Worked example: a target mean nearest-neighbour distance among crystals that contain titanium

Exercise: which of 9 crystals that contain titanium has a mean nearest-neighbour distance of 2.49 Å, within 0.01 Å? The mean nearest-neighbour distance is calculated with SevenNet-l3i5 in SevenNet 0.13.0, one candidate at a time. For each candidate, the mean atomic mass is given:

```
candidate   structure  mean atomic mass (u)
BaTi2SnO6        Amm2                    45
Zr2HfTiN4          C2                    58
Sr3ZrTi2O9     P4/mmm                    40
TiO2             Pbca                    27
YScTi2O7           C2                    31
Ti3CN2           C2/m                    31
ZrHf2TiS8       P-42m                    63
Zr3TiO8          C222                    37
Ba3ZrTi2O9      P-3m1                    50
```

Earlier results for crystals that contain titanium show that a higher mean atomic mass mostly goes with a larger mean nearest-neighbour distance. This guides the choice.

The search begins with Ti3CN2, giving 2.13 Å.

Since the value is too low, Zr2HfTiN4 follows, its mean atomic mass being higher at 58 u. It yields 2.24 Å.

To bring the value up, we choose a higher mean atomic mass. ZrHf2TiS8 has 63 u and gives 2.49 Å.

Its value matches 2.49 Å within the tolerance, so this is the crystal looked for.